Search over biaxial strain in the (0001) plane for a wanted volume per atom of BaSrO2 (R-3m)

Runs with MACE-MPA-0 in MACE 0.3.16 were made to find the biaxial strain in the (0001) plane at which BaSrO2 (R-3m) had a volume per atom of 18.824 Å³, within 0.060 Å³. Runs were possible only at the following settings: -4.5, -3, -1.5 and 0 %.

The search began at 0 %, which gave 19.611 Å³. Because stretching a crystal usually gives it more volume, a result that was too high indicated which side to search next. The workflow ran -1.5 % and obtained 19.220 Å³. A linear estimate from the last two runs put the target at about -3.0 %, so the next run was made at the nearest available setting, -3 %. It gave 18.827 Å³. This was within the tolerance of the target, and the search ended after three runs.